Calculations with PBEsol in GPAW 26.7.0 were used to find the strain along [11-20] under uniaxial stress at which the mean nearest-neighbour distance of TlMo3Te3 (P6_3/m) came to 2.8216 Å, to within 0.0005 Å. Runs were available for -1.5, -0.75, 0, +0.75 and +1.5 %, and only for these.

At -0.75 %, the starting point, the result was 2.8267 Å.

-1.5 % was run next and gave 2.8218 Å. It lay on the side indicated by physics, since stretching a crystal usually moves its atoms apart and the value so far had been too high. Since this met the target within the tolerance, the search was complete after two runs.